At which pressure does the Fermi velocity of TiAl (P4/mmm) reach 3.83 ×10⁵ m/s, within 0.01 ×10⁵ m/s? Calculations with PBEsol in Quantum ESPRESSO answer this. The calculations are limited to 0, 3, 6 and 9 GPa.

First result: 3.69 ×10⁵ m/s, at 0 GPa. Since the first run was already at an end of the range and came out too low, all remaining settings lie on one side. 6 GPa is next and gives 3.79 ×10⁵ m/s. A linear estimate from the last two runs puts the target at about 8.4 GPa, so we run the closest setting, 9 GPa, and get 3.83 ×10⁵ m/s. The target, 3.83 ×10⁵ m/s, is met within tolerance, and the search ends.

The table lists every run above in order.

| pressure (GPa) | mean Fermi velocity (×10⁵ m/s) |
|---|---|
| 0 | 3.69 |
| 6 | 3.79 |
| 9 | 3.83 |